Among 11 crystals that contain zinc, which one has a band gap of 1.76 eV, within 0.20 eV? We calculate the band gap one candidate at a time with rSCAN in Quantum ESPRESSO 7.5. The starting point is a set of structures relaxed with PBE, a different method from the one behind these results.

Here is the mean atomic mass for each candidate, known before we start:

| candidate | mean atomic mass (u) |
|---|---|
| Mg3ZnO4 (P-43m) | 25.29 |
| MgZn3O4 (P-43m) | 35.56 |
| MgZnO2 (P-4m2) | 30.42 |
| ZnO (zinc blende) | 40.69 |
| TiZn3 (Cu3Au type) | 61.00 |
| MgZnO2 (P4/mmm) | 30.42 |
| MgZnSi2O6 (R3) | 24.18 |
| MgZn2O3 (Imm2) | 33.84 |
| Ba3Mg2ZnB3O9F3 (R3) | 36.16 |
| ZnO (rock salt) | 40.69 |
| ZnPt (P4/mmm) | 130.23 |

Earlier results for crystals that contain zinc show that a higher mean atomic mass mostly goes with a smaller band gap, and we use that to pick the next candidate.

We start with ZnO (zinc blende), and its band gap comes out as 1.09 eV. The value is too low. The next choice is therefore Mg3ZnO4, which has a lower mean atomic mass of 25.29 u, and its result is 3.19 eV. Drawing a straight line through the last two points, the target should sit near a mean atomic mass of 35.78 u. The closest remaining candidate is MgZn3O4, at 35.56 u, which gives 1.76 eV. With that result, close to 1.76 eV, this crystal is the one the search was looking for.